### Screening crystals of three elements by band gap

The aim is to find, among 13 crystals of three elements, one with a band gap of 0.44 eV, within 0.10 eV. Candidates are calculated one by one with PBEsol in GPAW. All calculations use structures previously relaxed with PBE.

The mean atomic mass is already known for every candidate:

```
candidate,mean atomic mass (u)
Al5GaAs6 (P3m1),55
SnPbO3 (C2/m),75
RbIO4 (F-43m),46
Nb2PbO6 (R3),54
BaMg2Bi2 (P-3m1),121
AuB3O6 (C2),33
BaCd3Se4 (Pm-3m),99
GeSn2Pb (P3m1),129
CaSO4 (Pmn2_1),23
KNbO3 (R3m),36
HfTi3O8 (P2/m),38
AlInAs2 (P-4m2),73
HfGa5Co (P4/mmm),84
```

Earlier results for crystals of three elements show that a higher mean atomic mass mostly goes with a smaller band gap. This guides the choice. The first candidate is CaSO4, with a band gap of 5.59 eV. This is too high, so the next candidate has a higher mean atomic mass: GeSn2Pb, at 129 u. It gives 0.00 eV. Linear estimate: a mean atomic mass of about 121 u. Nearest remaining candidate: BaMg2Bi2, at 121 u, giving 0.43 eV. This crystal fits the target, and no further candidates are needed.